Searching among crystals of four elements for a given band gap

In this exercise we look among 12 crystals of four elements for one with a band gap of 1.09 eV, within 0.20 eV. The band gap is calculated for one candidate at a time with mBJ in VASP 6.6.1. The crystal structures used here had been relaxed beforehand with r2SCAN.

The following table shows the known mean atomic mass of all candidates.

```
candidate    structure  mean atomic mass (u)
Na2ZnSiO4           Pc                 25.43
La2ScAlSe6      P4/mmm                 82.36
Al8Sb6AsP         Amm2                 65.77
CaZnC2O6           R-3                 22.55
YScGa2N4          P4mm                 41.17
K6Au2Si3Ge5         Pm                 67.25
Al8Sb3As2P3         Pm                 51.49
Mg5Hg2Te6Se       Imm2                 97.66
ZrSnPb2O6         Pmm2                 72.03
Sc2AlGa2N5        C2/m                 32.64
Ca4SnPbO8         P2/m                 43.87
GeSb2Te2S2          Cm                 90.78
```

For crystals of four elements, earlier results suggest that a higher mean atomic mass mostly goes with a smaller band gap. This trend helps us decide which candidate to try next.

Our first choice is Al8Sb6AsP. Its band gap is 1.36 eV. Because the value is above the target, we look for a higher mean atomic mass and take K6Au2Si3Ge5 (67.25 u). Its result is 1.01 eV. The search among the crystals is complete, since this one meets the target of 1.09 eV.